# Dependence of the formation energy of SiGe3 (Cm) on share of Si replaced by Sn

The question is which share of Si replaced by Sn brings the formation energy of SiGe3 (Cm) to 0.0413 eV/atom, within 0.0010 eV/atom. It is answered by PET-OMAD-S calculations carried out with UPET. Runs are available at 0, 33.3, 66.7 and 100 % and at no intermediate or further settings.

A first run at 66.7 % results in 0.0386 eV/atom. This is too low. Since one run does not show which direction to go, a second run is made at 100 %. It gives 0.0439 eV/atom. The target of 0.0413 eV/atom lies between the results for 66.7 % and 100 %, which are neighbouring settings, but neither result is within the tolerance. The closest is 100 %, with 0.0439 eV/atom. A straight line between the two results reaches the target at about 84 %.